Suppose we need the volume per atom of AgBiO3 (R-3) to be 14.29 Å³, to within 0.01 Å³. At which biaxial strain in the (0001) plane does that happen? Calculations with PBEsol in VASP can tell us. In this tutorial, the only settings we can run are -2.4, -1.6, -0.8 and 0 %.

As a first run, we take 0 %. This gives 14.41 Å³. So far the value is too high. Since stretching a crystal usually gives it more volume, the next setting should lie on the side this points to, so we try -0.8 %. It gives 14.38 Å³. We are moving the right way but have not arrived. A run further on, at -1.6 %, gives 14.34 Å³. From the last two runs, a linear estimate puts the target at roughly -2.60 %. We take -2.4 %, the nearest available setting, and obtain 14.29 Å³. Here the result matches the target of 14.29 Å³ within the tolerance, and the search ends.